**A wanted formation energy among crystals of space group P2/m**

Target: a formation energy of -0.4726 eV/atom, tolerance 0.0200 eV/atom, among 8 crystals of space group P2/m. The calculations use LDA in SIESTA 5.4.2 and treat one candidate at a time. The mean nearest-neighbour distance of each candidate is known from earlier calculations and appears below.

| candidate | mean nearest-neighbour distance (Å) |
|---|---|
| PtMoS4 | 2.392 |
| TaPt3Se8 | 2.532 |
| Cu3PtSn4 | 2.595 |
| Ag3PtSn4 | 2.744 |
| Al2CuAg | 2.645 |
| Au3PtSn4 | 2.760 |
| GeSnS4 | 2.469 |
| WMoS4 | 2.405 |

Earlier results for crystals of space group P2/m show a trend: the mean nearest-neighbour distances and formation energies mostly rise together. This trend steers the choice of the next candidate.

We start with Cu3PtSn4. Its formation energy comes out as -0.1217 eV/atom. The value is too high. Next comes WMoS4, with a smaller mean nearest-neighbour distance of 2.405 Å, and it gives -0.8599 eV/atom. A straight line through the last two results puts the target at a mean nearest-neighbour distance of about 2.505 Å. Of the remaining candidates, TaPt3Se8 comes closest (2.532 Å) and gives -0.3885 eV/atom. A linear estimate points to a mean nearest-neighbour distance of roughly 2.509 Å. The closest remaining candidate is GeSnS4, with 2.469 Å. It yields -0.4725 eV/atom. That is within the tolerance, so this crystal is the one sought. The search stops here.